Here the question is which of 12 films that contain sulfur reaches an ionisation energy of 5.66 eV within 0.08 eV, answered by calculating one candidate at a time with PBEsol in the unnamed plane-wave code.

For reference, the table below lists the band gap of all candidates, taken from earlier calculations.

| candidate | crystal structure | film | band gap (eV) |
|---|---|---|---|
| MgCdHg3S5(100) | Imm2 | 8.3 Å | 1.137 |
| CaCu2S2(11-20) | P-3m1 | 3.8 Å | 1.519 |
| Mg2TeS(11-20) | P3m1 | 4.3 Å | 2.604 |
| Zn4CdS5(11-20) | R3m | 7.7 Å | 2.201 |
| Zn2Cd3Te3S2(11-20) | R3m | 4.3 Å | 2.212 |
| SrSnS2(010) | P2_1/c | 17.5 Å | 1.289 |
| CdHgTeS(11-20) | R3m | 6.5 Å | 0.994 |
| KAgSb2S4(100) | C2 | 17.1 Å | 1.164 |
| PbSO3(010) | P2_1/m | 10.6 Å | 3.064 |
| AgGaS2(110) | I-42d | 10.0 Å | 1.657 |
| CdHgS2(100) | Pna2_1 | 14.3 Å | 0.785 |
| ZnCdSeS(11-20) | R3m | 6.0 Å | 1.827 |

Among films that contain sulfur, a larger band gap has mostly gone with a higher ionisation energy in earlier results, and the choice of candidates follows this trend.

1. For CdHgTeS(11-20), the first candidate, the result is 5.37 eV.
2. Since the value is below the target, the next choice is SrSnS2(010), whose band gap is larger at 1.289 eV. The result is 3.80 eV.
3. This step, to SrSnS2(010), took the result away from the target despite the rule of thumb, and the band gap is therefore not all that matters. Since the value is below the target, the next choice is PbSO3(010), whose band gap is larger at 3.064 eV. The result is 6.12 eV.
4. From a straight line through the two most recent results, the target corresponds to a band gap of roughly 2.712 eV. The nearest remaining candidate, Mg2TeS(11-20) (2.604 eV), gives 5.78 eV.
5. Joining the last two results by a straight line gives an estimated band gap of about 2.442 eV, and Zn2Cd3Te3S2(11-20), with 2.212 eV, is the closest candidate left. Its result is 5.62 eV.

Hence this crystal is the one being looked for, and no further candidates need to be examined.